# A target work function among films with (100) faces

Here there are 9 films with (100) faces, and the goal is the one whose work function comes to 4.85 eV, within 0.04 eV. Each candidate is calculated separately with LDA, using VASP 6.6.1.

Here is the mean nearest-neighbour distance for each candidate, taken from earlier calculations:

| candidate | crystal structure | film | mean nearest-neighbour distance (Å) |
|---|---|---|---|
| CaMoS2Cl(100) | I-4m2 | 3.8 Å | 2.3217 |
| TiSi(100) | Pnma | 12.8 Å | 2.4325 |
| TiTaAl4(100) | P2/m | 18.1 Å | 2.6825 |
| VIrO4(100) | Cmmm | 9.4 Å | 1.8771 |
| Pd2GeSn(100) | Pmn2_1 | 5.3 Å | 2.4927 |
| Sn(100) | I4_1/amd | 17.3 Å | 2.9463 |
| CoRh(100) | Pmmn | 7.8 Å | 2.4217 |
| NiIr2Si6(100) | Immm | 5.9 Å | 2.3301 |
| PdPt(100) | P4/nmm | 6.9 Å | 2.6283 |

So, going by earlier results for films with (100) faces, a larger mean nearest-neighbour distance mostly means a smaller work function, and that is how the candidate is chosen. First up is TiTaAl4(100), which gives 4.33 eV. Since that is too low, Pd2GeSn(100), with a smaller mean nearest-neighbour distance of 2.4927 Å, is next. Result: 4.63 eV. Following a straight line through the last two results lands at a mean nearest-neighbour distance near 2.3535 Å. NiIr2Si6(100), at 2.3301 Å, is the nearest remaining match, and it gives 5.09 eV. Drawing a straight line through the last two points, the target should sit near a mean nearest-neighbour distance of 2.4149 Å. The closest remaining candidate is CoRh(100), at 2.4217 Å, which gives 4.87 eV. So the search stops here, since this crystal is the one we were after, found after four runs.